Among 9 crystals of space group P-3m1, one with a c-axis lattice thermal conductivity at 300 K of 21.8 W/(m K), within 0.5 W/(m K), is wanted. Calculations with PBEsol in Quantum ESPRESSO treat one candidate at a time. The table below lists the transverse speed of sound of each candidate, as known from earlier calculations.

```
candidate  transverse speed of sound (km/s)
Sc2AlN3                                6.10
AlIn2N3                                3.97
La2S3                                  2.12
Zr2SN2                                 3.86
CaCd2As2                               2.32
Al2GaN3                                6.04
Li2ZrN2                                5.19
Al2InN3                                5.06
Sc2GaN3                                4.73
```

In earlier results for crystals of space group P-3m1, the transverse speed of sound and the c-axis lattice thermal conductivity at 300 K mostly rise together, so a higher transverse speed of sound points to a higher c-axis lattice thermal conductivity at 300 K. This rule informs the choice.

The first candidate is AlIn2N3. Its c-axis lattice thermal conductivity at 300 K comes out as 7.8 W/(m K). Since the value is too low, the next candidate should have a higher transverse speed of sound. For Sc2AlN3 (6.10 km/s), the result is 21.6 W/(m K). With this result the target is met within the tolerance. This crystal is the answer, and the search took two runs.